The problem is to find which of 13 crystals that contain titanium has a formation energy of -1.2163 eV/atom, within 0.0400 eV/atom. The formation energy is calculated with r2SCAN in GPAW, for one candidate at a time. We begin from the values of mean nearest-neighbour distance found in earlier calculations, which are given for each candidate in the table.

<table>
<tr><th>candidate</th><th>structure</th><th>mean nearest-neighbour distance (Å)</th></tr>
<tr><td>TiAu</td><td>P4/nmm</td><td>2.7240</td></tr>
<tr><td>ZrTi2MoSi4</td><td>C2/m</td><td>2.5191</td></tr>
<tr><td>Ti4AlInN2</td><td>P-6m2</td><td>2.2901</td></tr>
<tr><td>ZrTi3Si4Ge4</td><td>C2</td><td>2.5816</td></tr>
<tr><td>Ti4Ta3VC8</td><td>C2/m</td><td>2.1685</td></tr>
<tr><td>TiCo2Ir</td><td>P4/mmm</td><td>2.5907</td></tr>
<tr><td>HfTiNb2Si8</td><td>Cm</td><td>2.5129</td></tr>
<tr><td>Ti4PdPt3Si4</td><td>P-43m</td><td>2.5341</td></tr>
<tr><td>LaTiNO2</td><td>I2_12_12_1</td><td>2.0807</td></tr>
<tr><td>TiVGe2</td><td>Immm</td><td>2.5602</td></tr>
<tr><td>Ti3Ga</td><td>P4/mmm</td><td>2.7632</td></tr>
<tr><td>TiBe12</td><td>I4/mmm</td><td>2.1647</td></tr>
<tr><td>TiGe2</td><td>Immm</td><td>2.7448</td></tr>
</table>

Among crystals that contain titanium, a larger mean nearest-neighbour distance has mostly gone together with a higher formation energy in earlier results. We use this tendency to choose among the candidates.

Starting with ZrTi3Si4Ge4, we obtain -0.4460 eV/atom. Since the value is too high, the next candidate should have a smaller mean nearest-neighbour distance. We choose Ti4AlInN2 (2.2901 Å), which gives -1.2374 eV/atom. The value is within the tolerance of the target, and this crystal is the one sought.